The aim of this series is to determine at which biaxial strain in the (001) plane the volume per atom of Sn3Pb5Se8 (P2/m) reaches 29.46 Å³, within 0.08 Å³. Calculations with r2SCAN in VASP 6.6.1 are used to answer this. The available settings are limited to -2, -1, 0, +1 and +2 %, and calculations at intermediate values are not possible.

The initial run was made at +1 % and produced 29.07 Å³.

It is established that stretching a crystal usually gives it more volume. Given that the value so far is too low, the next setting to examine is +2 %, and its result is 29.45 Å³.

The result is within the tolerance, so no further runs are required.